### Candidates among crystals that contain aluminium for a required minimum direct gap

Among 14 crystals that contain aluminium, a crystal with a minimum direct gap of 4.6 eV (tolerance 0.2 eV) is sought. Candidates are calculated one after the other with WC using SIESTA.

The table below lists the candidates together with their mean nearest-neighbour distance, as obtained in earlier calculations.

```
candidate           mean nearest-neighbour distance (Å)
LaAl2BiO6 (R32)                                  2.0163
AlIn2N3 (C2/m)                                   2.1635
Al2AgAsSe2 (I-4m2)                               2.4777
Al7Sb2As2P3 (R3m)                                2.4491
Al3InN4 (Pm-3m)                                  2.1370
Al2O3 (C2/m)                                     1.7958
LiAlO2 (R-3m)                                    1.9736
AlInAs2 (R3m)                                    2.5136
ScAlN2 (R-3m)                                    2.1187
LuAlO3 (C2/m)                                    1.9524
AlInO3 (P6_3/mmc)                                1.9489
AlCuC2O6 (R-3)                                   1.4556
Al2In2AsP3 (Pmm2)                                2.4416
Y2ScAlO6 (R3)                                    2.0191
```

Earlier results for crystals that contain aluminium show that a larger mean nearest-neighbour distance mostly goes with a smaller minimum direct gap. This is used to guide the choice of candidates.

The first crystal calculated is LaAl2BiO6, with a minimum direct gap of 2.8 eV. As the value lies below the target, Al2O3 is selected, having a smaller mean nearest-neighbour distance of 1.7958 Å. It gives 4.8 eV. The crystal looked for is thus identified, its result matching the target of 4.6 eV.